At which biaxial strain in the (001) plane does the mean nearest-neighbour distance of GeSnC14 (P-4m2) come to 1.6575 Å, to within 0.0004 Å? We answer this question with MACE-MPA-0 calculations in MACE. The admissible settings for a run are -1, -0.5, 0, +0.5 and +1 %. No other values can be treated.

At 0 %, the initial run gives 1.6559 Å. We know from physics that stretching a crystal usually moves its atoms apart. With the present value too low, the appropriate next setting is +1 %, and the calculation there gives 1.6595 Å. A straight line through the last two runs reaches the target at about +0.44 %. The nearest available setting is +0.5 %, which gives 1.6576 Å. The result therefore meets the target within the tolerance. In total, three runs were needed.